Identifying a crystal with the required minimum direct gap from among crystals that contain antimony

This memo sets out a search among 12 crystals that contain antimony for a minimum direct gap of 0.63 eV within 0.05 eV, calculating one candidate at a time with HSE06 in the unnamed code.

Known values of mean atomic mass for the candidates are as follows.

| candidate | mean atomic mass (u) |
|---|---|
| Al6SbAsP4 (C222) | 40.2 |
| Sr2MgCd3Bi2Sb2 (Cm) | 119.8 |
| Na2BiSbO4 (C2) | 55.1 |
| Li9BiSb2 (Immm) | 42.9 |
| Ga4SbAs3 (Cm) | 78.2 |
| LiScRhSb (F-43m) | 69.1 |
| Ga6SbAsP4 (C222) | 61.6 |
| LiLuRhSb (F-43m) | 101.6 |
| GaSb (zinc blende) | 95.7 |
| GaAlSb2 (P3m1) | 85.1 |
| In6SbAsP4 (C222) | 84.1 |
| LiYRhSb (F-43m) | 80.1 |

Among crystals that contain antimony, a higher mean atomic mass has generally gone with a smaller minimum direct gap in earlier results, and the search is steered accordingly. Li9BiSb2 was calculated first and gives 1.15 eV. Being too high, this points towards a higher mean atomic mass. The candidate Ga6SbAsP4, with a mean atomic mass of 61.6 u, gives 1.52 eV. Ga6SbAsP4 went the wrong way, against the expected trend. Evidently the mean atomic mass does not decide the matter alone. Since the value is too high, the search moves to a higher mean atomic mass and takes LiLuRhSb (101.6 u), which yields 1.24 eV. Since the value is too high, the search moves to a higher mean atomic mass and takes Sr2MgCd3Bi2Sb2 (119.8 u), which yields 0.61 eV. That identifies the crystal sought. The search is complete after four runs.